Which of 12 films with (11-20) faces has an electron affinity of 3.9 eV, within 0.1 eV? The electron affinity is calculated with PW91 in SIESTA, one candidate at a time. Lattice parameters and atomic positions were fixed at the values from a PBEsol relaxation. Values of band gap from earlier calculations are available for all candidates and are shown in the following table.

```
candidate          crystal structure             film  band gap (eV)
Cd4HgTe5(11-20)                  R3m            6.9 Å            1.6
TiSiC2(11-20)                 P6_3mc            6.4 Å            0.8
HgCdSe2(11-20)                  P3m1            8.7 Å            1.4
MgSe(11-20)                 wurtzite            8.4 Å            3.1
Al2PN(11-20)                    P3m1            5.2 Å            1.4
In2SbP(11-20)                   P3m1            8.7 Å            1.2
Sc2O3(11-20)                     R3m           10.2 Å            4.1
Pb5Te2Se2S(11-20)                R3m            8.8 Å            1.1
VGaC2(11-20)                  P6_3mc            8.3 Å            0.4
Si(11-20)                   P6_3/mmc  7.7 Å, H-capped            1.7
ScZnInO4(11-20)                  R3m            8.5 Å            2.0
AlInSe3(11-20)                   R3c           10.0 Å            0.9
```

Earlier results for films with (11-20) faces show that those with a larger band gap mostly have a smaller electron affinity. This guides the choice of candidates.

1. Candidate 1, Pb5Te2Se2S(11-20), yields 3.6 eV.
2. Too low. Next is TiSiC2(11-20), whose band gap is smaller at 0.8 eV. Result: 3.4 eV.
3. Contrary to the rule of thumb, TiSiC2(11-20) lies further from the target than the previous candidate. The band gap evidently does not decide the outcome alone, and the search goes on. To bring the value up, VGaC2(11-20) is chosen for its smaller band gap of 0.4 eV. It yields 3.9 eV.

Result: VGaC2(11-20), with 3.9 eV, meets the target of 3.9 eV.